**Choosing the strain along [100] under uniaxial stress that gives ZrHf3O8 (Amm2) its target density**

Task: determine the strain along [100] under uniaxial stress for which the density of ZrHf3O8 (Amm2) equals 9.22 g/cm³ to within 0.01 g/cm³, using PET-OMat-S calculations in UPET. Calculations can only be run at the following settings: -1.6, -0.8, 0, +0.8 and +1.6 %.

A first calculation at -0.8 % yields 9.25 g/cm³.

At present the value is too high. It is known that stretching a crystal usually lowers its density, so the search moves to 0 %. This gives 9.22 g/cm³. That lies within the tolerance, and the search is complete after two runs.